The aim was to find, among 10 films that contain aluminium, a crystal whose electron affinity equals 1.8 eV to within 0.1 eV. Each candidate was calculated in turn using PBE+D3 in GPAW. Prior to these calculations, all structures were relaxed with PBE.

For reference, the previously calculated band gap of each candidate is given in the table.

| candidate | crystal structure | film | band gap (eV) |
|---|---|---|---|
| AlH3(11-20) | R-3c | 4.5 Å | 3.0 |
| AlGaO3(0001) | R-3 | 8.9 Å | 3.5 |
| AlN(10-10) | P6_3/mmc | 11.5 Å | 1.7 |
| AlGaSbP(11-20) | R3m | 4.1 Å | 1.7 |
| Al5GaN6(10-10) | P31m | 14.1 Å | 2.9 |
| Al2O3(0001) | R-3c | 13.1 Å | 4.8 |
| Al6As5P(010) | Cm | 18.1 Å | 1.0 |
| Al2PN(11-20) | P3m1 | 5.2 Å | 1.4 |
| AlGa2As2N(010) | Imm2 | 7.7 Å | 0.2 |
| AlB3N4(11-20) | P3m1 | 6.8 Å | 2.2 |

The selection relied on a trend seen in earlier results for films that contain aluminium, in which a larger band gap usually accompanies a smaller electron affinity. The initial candidate was Al5GaN6(10-10), whose electron affinity came out at 2.9 eV. With the result above the target, the search moved to Al2O3(0001), whose band gap is larger at 4.8 eV, and obtained 1.8 eV. This crystal thus satisfies the target of 1.8 eV and concludes the search.